## Step by step: matching a target density of states near the Fermi level among crystals that contain titanium

We have 13 crystals that contain titanium, and we want to find one with a density of states near the Fermi level of 0.53 states/eV per atom, within 0.02 states/eV per atom. The density of states near the Fermi level is calculated with LDA in GPAW, one candidate at a time. The atomic positions and cell shapes come from an earlier relaxation with PBEsol.

To guide the search, we can use the mean atomic mass, which is known for all candidates. Here it is:

```
candidate    structure  mean atomic mass (u)
La2TiMnS6        Fm-3m                 57.30
TiTaCr2C2         P4mm                 59.47
Ti2NbAl3         P-3m1                 44.93
ZrTi2C3         I4/mmm                 37.17
Ti2BrNF2          Pmmm                 37.94
Ti2MoN3           Immm                 38.95
Ti2INF2           Pmmm                 45.77
CaTiCd4Sb4        P2/m                102.46
TiCr2WC2          P4mm                 59.95
Ti3Co3SiGe2        P-6                 54.86
TiCuIrW           P4mm                121.87
TiNbGe2           Cmmm                 71.51
KTiPI              R3m                 61.21
```

When we choose among the candidates, a pattern from earlier results helps. In crystals that contain titanium, those with a higher mean atomic mass mostly also have a higher density of states near the Fermi level.

1. The first candidate is TiCuIrW. Its density of states near the Fermi level comes out as 0.80 states/eV per atom.
2. To bring the value down, a crystal with a lower mean atomic mass is needed. TiNbGe2, with a mean atomic mass of 71.51 u, gives 0.54 states/eV per atom.

We can stop here: this crystal meets the target of 0.53 states/eV per atom.